**Adjusting the share of Pt replaced by Pd to obtain a target lattice parameter b for PtSi2 (Pnnm)**

Calculations with PBEsol in the unnamed plane-wave code were used to establish the share of Pt replaced by Pd at which PtSi2 (Pnnm) attained a lattice parameter b of 5.99 Å, with a tolerance of 0.01 Å. The grid of settings comprised 0, 25, 50, 75 and 100 % only.

The first run, at 100 %, gave 5.90 Å. Since the result from the extreme setting used first was too low, all remaining candidates lay on one side of it. The run with 50 % followed and yielded 5.96 Å. A linear estimate from the last two runs placed the target near 25 %, so the next run was made at 25 %, the closest available setting. It gave 5.99 Å. This agreed with the target of 5.99 Å within the tolerance, and no more runs were needed after three runs.